**Finding the strain along [100] under uniaxial stress that gives Ti4NbN5 (C2/m) a chosen transverse strain**

My aim was to find the strain along [100] under uniaxial stress for which the transverse strain of Ti4NbN5 (C2/m) comes to 0.56 % with an accuracy of 0.06 %. I did this with PBE in VASP. Runs were possible only at -2, -1, +1 and +2 %, so I had to choose from these values.

My first run, at +2 %, gave -0.55 %. Because a crystal that is stretched in one direction usually shrinks across it, and my value was too low, I tried +1 % next and obtained -0.28 %. The straight line through the two most recent points meets the target at about -2.1 %, so I chose -2 % as the nearest possible setting. This gave 0.57 %. That is close enough to the target of 0.56 %, and the search ended after three runs.

For reference, the table gives each of these runs in the sequence I ran them.

| strain (%) | transverse strain (%) |
|---|---|
| 2 | -0.55 |
| 1 | -0.28 |
| -2 | 0.57 |